Control of the band gap of Ga3B3AsN5 (Cm) by the strain along [100] under uniaxial stress

The band gap of Ga3B3AsN5 (Cm) should reach 0.61 eV, within 0.01 eV. The strain along [100] under uniaxial stress needed for this is found from PBE+D3(BJ) calculations in GPAW 26.7.0. The crystal structures were relaxed with PBEsol beforehand. Calculations are available only at the following settings: 0, +0.8, +1.6 and +2.4 %.

The search begins at +2.4 %, with a result of 0.50 eV. Because the first setting lay at the limit of the range and the value came out too low, only one side is left to search. The run at +0.8 % gives 0.61 eV. With this value inside the tolerance, the search is complete after two runs.